Tuning the mean nearest-neighbour distance of TiAlRu2 (P4/mmm) by changing the thickness of a film with (110) faces

Suppose we need the mean nearest-neighbour distance of TiAlRu2 (P4/mmm) to be 2.52 Å, to within 0.01 Å. At which thickness of a film with (110) faces does that happen? Calculations with r2SCAN in the unnamed code can tell us. Before you choose, check which settings are available. The calculations exist only for 4.3, 6.4, 8.5 and 10.7 Å.

At 6.4 Å, the first run comes out at 2.56 Å. That is too high. With only one run, we do not yet know which way to go, so a second run is made at 4.3 Å. It gives 2.52 Å. We are now within the tolerance, which ends the search after two runs.